We have 9 crystals of space group R3 and want one whose band gap is 1.121 eV, give or take 0.200 eV. The band gap is calculated with LAK in VASP, one candidate at a time. Before these calculations, we relaxed all structures with PBE. Below is the mean atomic mass for every candidate, known before the search starts.

```
candidate   mean atomic mass (u)
Sc2AlBiO6                  42.19
Na2TaNbO6                  41.58
AlGaIn2O6                  42.23
Mg2HfGeO6                  39.57
NiAuSn2                   123.27
Mg2ZrGeO6                  30.85
Mg2TiGeO6                  26.51
Li2NbOsO6                  39.30
NaLiTaNbS6                 49.61
```

In earlier results for crystals of space group R3, those with a higher mean atomic mass have tended to show a smaller band gap, and we use that to choose the next candidate.

Starting with Mg2ZrGeO6, we get a band gap of 4.656 eV. To bring the value down to the target, we chose a crystal with a higher mean atomic mass, namely NiAuSn2 at 123.27 u. The result is 0.000 eV. Too low. Going to a lower mean atomic mass, we tried AlGaIn2O6 (42.23 u) and got 2.838 eV. The result is above the target, so the next pick has a higher mean atomic mass. That is NaLiTaNbS6, with 49.61 u, and it gives 1.255 eV. This is the one we were looking for, found after four runs.